Target: a density of 3.267 g/cm³, within 0.100 g/cm³. Candidates: 10 crystals that contain nitrogen. Method: PET-OMAD-S+D3(BJ) in UPET 0.3.1, one candidate per run.

For all candidates the mean atomic mass is available in advance:

| candidate | structure | mean atomic mass (u) |
|---|---|---|
| Zn2NCl | R3m | 45 |
| GaB3N4 | Imm2 | 20 |
| In3As2N | Imm2 | 85 |
| AlN | wurtzite | 20 |
| ZnSiN2 | R-3m | 30 |
| Al2Ga4P3N3 | C222 | 39 |
| YSc2AlN4 | Cccm | 33 |
| ScAl3Ga4N8 | Pm | 32 |
| YSc2InN4 | R-3m | 44 |
| Sc2Al3GaN6 | Amm2 | 27 |

In earlier results for crystals that contain nitrogen, mean atomic mass and density mostly increase together. Candidates are chosen accordingly. The search starts with In3As2N, which gives 6.227 g/cm³. Too high. Moving to a lower mean atomic mass, the next run is ScAl3Ga4N8 (mean atomic mass 32 u), with a result of 4.803 g/cm³. Since the value is above the target, AlN is chosen next for its lower mean atomic mass of 20 u. It yields 3.311 g/cm³. This meets the target of 3.267 g/cm³, so the search ends with this crystal after three runs.